# Searching over the number of layers for a wanted band gap in MoTeSe (P6_3mc)

The question is at what number of layers the band gap of MoTeSe (P6_3mc) equals 0.8 eV, give or take 0.1 eV. Each run is a PBE+D3(BJ) calculation in VASP 6.6.1. Keep in mind that runs are restricted to 1, 2, 3 and 5 layers.

A first run at 5 layers comes out at 0.0 eV. We started at the end of the range, and the result came out too low. That leaves settings on one side only. Next is 2 layers, which gives 0.7 eV. This meets the target, and we stop.